Which of these 12 films that contain silicon reaches a work function of 4.41 eV (within 0.02 eV)? We check one candidate after another with PBE calculations in CP2K.

Here is the mean nearest-neighbour distance of each candidate, taken from earlier calculations.

| candidate | crystal structure | film | mean nearest-neighbour distance (Å) |
|---|---|---|---|
| TiSi2(010) | Immm | 15.4 Å | 2.625 |
| VNi2RuSi4(110) | – | 8 Å, V at the surface | 2.434 |
| WMoSi2Ge2(010) | Amm2 | 4.6 Å | 2.546 |
| SiGe2Pb(11-20) | P3m1 | 6.3 Å | 2.529 |
| TiVSi4(010) | Amm2 | 6.9 Å | 2.454 |
| Hf2Si3Ge(100) | C2 | 8.8 Å | 2.610 |
| Si2As3P5(11-20) | – | 9 Å, Si at the surface | 2.315 |
| TiIrSi2(100) | Pmn2_1 | 5.9 Å | 2.475 |
| W2Si2GeSn(110) | – | 9 Å, Sn at the surface | 2.624 |
| TiSiGe(001) | C2/c | 6.5 Å | 2.578 |
| NiPtSi2(100) | Pmn2_1 | 5.2 Å | 2.316 |
| CaSi2(11-20) | CdI2 type | 5.8 Å | 2.668 |

To choose among the candidates, we lean on earlier results for films that contain silicon. In those, a larger mean nearest-neighbour distance mostly came with a smaller work function.

Starting with Si2As3P5(11-20), we get 5.10 eV.

Too high, so the next candidate should have a larger mean nearest-neighbour distance. We take W2Si2GeSn(110) (2.624 Å) and get 4.40 eV.

So this crystal matches within the tolerance, and the search stops here.